The mean nearest-neighbour distance of crystals of four elements: selection of a crystal with the wanted value

Among 11 crystals of four elements, one with a mean nearest-neighbour distance of 1.813 Å within 0.040 Å is searched for. Each candidate is calculated in turn with PBEsol using VASP 6.6.1.

Known values of the mean atomic mass for all candidates are as follows.

| candidate | structure | mean atomic mass (u) |
|---|---|---|
| BaSrZr2O6 | I-42m | 50.3 |
| CdHg2Te2Se | P3m1 | 141.3 |
| AlGaBAs3 | P3m1 | 55.4 |
| TaVWP3 | Cm | 84.8 |
| LiAgH2O2 | Pma2 | 24.8 |
| Zr5HfAgAu2 | Fmm2 | 126.3 |
| Mg2Ge2SbAs3 | C2 | 67.5 |
| Zr3Hf3N4O6 | Cm | 60.1 |
| KTeCN | Pbcm | 48.2 |
| InCoAgPd3 | P3m1 | 100.1 |
| LaMgAlO4 | Aem2 | 36.3 |

The choice is guided by a trend seen in earlier results for crystals of four elements: the mean atomic mass and the mean nearest-neighbour distance mostly rise together. CdHg2Te2Se is calculated first, giving 2.735 Å. This is too high, so a crystal with a lower mean atomic mass is taken next: Mg2Ge2SbAs3, with 67.5 u. It gives 2.505 Å. The result is too high. LiAgH2O2, whose mean atomic mass is lower at 24.8 u, follows and gives 1.332 Å. A linear estimate from the last two results places the target near a mean atomic mass of 42.3 u. The closest remaining candidate, KTeCN at 48.2 u, yields 1.825 Å. This crystal is therefore the one that was sought, and the search ends.